**Finding the right strain along [100] under uniaxial stress for a chosen transverse strain in Nb2AsP (Cm)**

We look for the strain along [100] under uniaxial stress that gives Nb2AsP (Cm) a transverse strain of 0.587 %, within 0.050 %. Each run is a PET-OMAD-S calculation in UPET. Runs were possible at a fixed set of settings only. These were -2, -1, +1 and +2 %.

The first run is at -1 %. It gives 0.281 %.

The search tries -2 % next and gets 0.554 %. The reason for this choice is simple. The value was too low, and a crystal that is stretched in one direction usually shrinks across it.

That meets the target of 0.587 %, so the search is over.